This search concerned the biaxial strain in the (001) plane needed for NiPt3Si4 (Pmc2_1) to reach an in-plane stress of −4.532 GPa, within 0.400 GPa. The in-plane stress was calculated with PBE, using SIESTA. Runs were possible at -1.5, -0.75, +0.75 and +1.5 % and at no intermediate or further settings.

The first run, at −0.75 %, gave −2.126 GPa. Because more stretching needs more tensile stress, and the value obtained so far was too high, the appropriate next setting was −1.5 %. It gave −4.408 GPa. The search was therefore finished, having reached −4.532 GPa within the tolerance.